We look for the strain along the line at right angles to a shortest lattice vector under uniaxial stress at which AlPd5I2 (single layer) has a film height of 7.15 Å. A deviation of up to 0.01 Å is accepted. The calculations use PBEsol in the unnamed code. The only settings that can be computed are -1.5, -0.75, 0, +0.75 and +1.5 %.

The first run is at +1.5 %. It gives 7.10 Å. The first run was made at a setting at one end of the range, and its value was too low, so only settings on one side remain. The next run therefore uses 0 %, which gives 7.16 Å.

This is within the tolerance of the target. The search stops here. An interpolation between the runs puts exactly 7.15 Å at about +0.250 %.